Among 9 crystals of space group Pnma, which one has a Debye temperature of 211.6 K, within 20.0 K? PBEsol calculations in VASP are run for one candidate at a time. Earlier calculations give the mean nearest-neighbour distance of each candidate:

```
candidate  mean nearest-neighbour distance (Å)
Sr2Ge                                     3.18
MoP                                       2.45
ZnSiO3                                    1.84
PbBr2                                     2.98
TiPdSi                                    2.47
Mg2Ge                                     2.71
Sr2Pb                                     3.38
TiPtSi                                    2.46
TiNiSi                                    2.38
```

For crystals of space group Pnma, earlier results indicate that the Debye temperature is mostly lower where the mean nearest-neighbour distance is larger. The search uses this to decide which candidate to try.

The first candidate is TiNiSi. Its Debye temperature is 619.5 K.

Too high, so the search moves to a larger mean nearest-neighbour distance. Sr2Ge has 3.18 Å and gives 209.8 K.

This is the one that was looked for, with the target of 211.6 K met.